### The band gap of BPO4 (I-4) as a function of biaxial strain in the (100) plane

A series of GLLB-SC calculations in GPAW 26.7.0 was undertaken to establish the biaxial strain in the (100) plane at which the band gap of BPO4 (I-4) lies within 0.02 eV of 11.67 eV. The structures used here were relaxed beforehand with r2SCAN. Calculations can be carried out only at the following settings: 0, +1, +2 and +3 %.

The initial run was made at 0 % and produced 11.92 eV.

The first run used the setting at one end of the range, and its value came out too high. That leaves only the settings on one side, so +2 % is tried next. It gives 11.66 eV. The tolerance is met, and the search is accordingly closed.